The aim was to find which of 9 crystals of space group Fddd had a minimum direct gap of 1.09 eV, within 0.10 eV. The minimum direct gap was calculated for one candidate at a time with PBE in VASP 6.6.1.

The mean atomic mass of each candidate was already known and is listed below.

<table>
<tr><th>candidate</th><th>mean atomic mass (u)</th></tr>
<tr><td>K2Ag2GeSe4</td><td>75.83</td></tr>
<tr><td>Na2PtO3</td><td>48.18</td></tr>
<tr><td>K2TaAgS4</td><td>61.91</td></tr>
<tr><td>Na2SO4</td><td>20.29</td></tr>
<tr><td>Cr2SiO4</td><td>28.01</td></tr>
<tr><td>SiO2</td><td>20.03</td></tr>
<tr><td>Na2SeO4</td><td>26.99</td></tr>
<tr><td>Na2TeO4</td><td>33.94</td></tr>
<tr><td>SrMn2O4</td><td>37.36</td></tr>
</table>

For crystals of space group Fddd, earlier results indicated that the minimum direct gap was mostly smaller when the mean atomic mass was higher. Candidates were picked on that basis. For SrMn2O4, the first candidate, the result was 1.79 eV. The result lay above the target. The next candidate, Na2PtO3, had a higher mean atomic mass (48.18 u) and gave 1.55 eV. Too high. A higher mean atomic mass was sought, and K2TaAgS4, at 61.91 u, gave 2.49 eV. K2TaAgS4 did not follow the rule of thumb: its result moved away from the target. Factors besides the mean atomic mass played a part, and further candidates were calculated. Since the value exceeded the target, K2Ag2GeSe4 was chosen for its higher mean atomic mass of 75.83 u. Its result was 1.11 eV. K2Ag2GeSe4 met the target with 1.11 eV, after four runs.